To find which of 14 crystals that contain arsenic comes within 0.2 g/cm³ of a density of 4.0 g/cm³, I ran PBE in VASP for one candidate at a time. The mean atomic mass of each candidate is already known and is listed below.

```
candidate     structure  mean atomic mass (u)
Si2As            P4/mbm                  43.7
Sn2As      antifluorite                 104.1
In4Sb3As          P-43m                 112.4
TaAs             I4_1md                 127.9
Al2InAs3             Cm                  65.6
InB3As4           I-42m                  55.9
AlAs4             P-43m                  65.3
Sn5As              R-3m                 111.4
NdPb2As3         P6/mmm                 130.6
InBAs2            I-42d                  68.9
Mg3PbAs           Pm-3m                  71.0
Sc2ZrAs3         P6/mmm                  67.7
Al3BAs4           I-42m                  48.9
Al2Ga3As5            C2                  63.8
```

In earlier results for crystals that contain arsenic, the density was mostly higher where the mean atomic mass was higher. I took this as the guide for the search.

In4Sb3As comes first. The calculation gives 5.4 g/cm³. That is too high, so the next candidate has a lower mean atomic mass: Sn2As, at 104.1 u. It gives 5.9 g/cm³. Against the rule of thumb, Sn2As moved the value away from the target. The mean atomic mass evidently does not decide alone. I continued from there. Since the value is too high, the next choice is Mg3PbAs, whose mean atomic mass is lower at 71.0 u. The result is 4.5 g/cm³. A straight line through the last two results puts the target at a mean atomic mass of about 59.2 u. Of those left, InB3As4 comes nearest (55.9 u), and it gives 5.4 g/cm³. Contrary to expectation from mean atomic mass, the result for InB3As4 lies further from the target. The search continues with another candidate. Since the value is too high, the next choice is Si2As, whose mean atomic mass is lower at 43.7 u. The result is 3.9 g/cm³. So the answer is Si2As: its value of 3.9 g/cm³ is close enough to 4.0 g/cm³.